At which biaxial strain in the (001) plane does the density of Hf2TiVN4 (Cmmm) reach 10.06 g/cm³, within 0.02 g/cm³? Calculations with MACE-MPA-0 in MACE 0.3.16 answer this. Calculations are available only at the following settings: -1, 0, +1 and +2 %.

Our starting point is 0 %, which gives 9.99 g/cm³.

The value so far is too low. Since stretching a crystal usually lowers its density, the next setting should lie on the side this indicates, so we try −1 %. It gives 10.11 g/cm³.

The search ends without a matching setting. Between −1 % and 0 %, which lie next to each other, the result passes through 10.06 g/cm³, but neither of them comes within the tolerance. Of the two, −1 % is closer, with 10.11 g/cm³. Interpolating linearly, the target would be reached at about −0.6 %.